We want to find, among 13 crystals of space group Pmm2, one with a formation energy of -0.46 eV/atom (within 0.10 eV/atom). Each candidate is calculated in turn using PBE in VASP 6.6.1. For each candidate we already have the mean nearest-neighbour distance from earlier calculations:

| candidate | mean nearest-neighbour distance (Å) |
|---|---|
| In2Cu3Ag3 | 2.789 |
| TaVO5 | 1.807 |
| ZnNiCuPt | 2.597 |
| NiIrSi2 | 2.376 |
| Ba2Li2AsP | 2.850 |
| Nb2CuIr | 2.757 |
| In2B2SbAs2P | 2.297 |
| AlGaBiAs | 2.593 |
| BeCdTeSe | 2.459 |
| Zr2SnPbO6 | 2.130 |
| LiZrNbAu | 2.695 |
| NbWCN | 2.198 |
| Sr2ZrRuO6 | 2.176 |

Among crystals of space group Pmm2, the earlier results show a trend: a larger mean nearest-neighbour distance mostly comes with a higher formation energy. This tells us where to look.

The first candidate, ZnNiCuPt, gives -0.19 eV/atom. Since the result is too high, I moved to a crystal with a smaller mean nearest-neighbour distance, namely BeCdTeSe (2.459 Å), which gives -0.46 eV/atom. With this result the crystal counts as a match for -0.46 eV/atom, and no further candidates need to be checked.